The biaxial strain in the (001) plane at which the in-plane stress of VAlFe2 (Heusler) reaches 3.43 GPa, within 0.40 GPa, is sought by calculations with PET-OMat-S in UPET. Runs are restricted to -1, -0.5, +0.5 and +1 %.

A value of -2.31 GPa results from the initial run at -0.5 %. Because more stretching needs more tensile stress, and the value so far is too low, the search was moved to +1 %. A value of 4.26 GPa was found. The target lies between the results at -0.5 % and +1 %, so +0.5 % is run next. It gives 2.15 GPa. No setting gives a result within the tolerance. The target of 3.43 GPa lies between the results for the neighbouring settings +0.5 % and +1 %, but neither is close enough. The closest is +1 %, with 4.26 GPa. A straight line between the two results reaches 3.43 GPa at about +0.80 %.

The table below lists every run described above, in the order performed.

| strain (%) | in-plane stress (GPa) |
|---|---|
| -0.5 | -2.31 |
| 1 | 4.26 |
| 0.5 | 2.15 |